**Tuning the mean nearest-neighbour distance of HfSnO4 (Cmmm) through the biaxial strain in the (001) plane**

The task is to find the biaxial strain in the (001) plane at which HfSnO4 (Cmmm) has a mean nearest-neighbour distance of 2.077 Å, to within 0.001 Å, using calculations with PBEsol in GPAW. The set of possible settings is fixed: runs can be made at -1, -0.5, 0, +0.5 and +1 %, but not at any other value.

As a starting point we take 0 %, and the result is 2.072 Å. Our current result is too low, and we know that stretching a crystal usually moves its atoms apart. This tells us which side of the range to search, and the next run, with +0.5 %, gives 2.077 Å. This lies within the tolerance of the target, so the search ends here.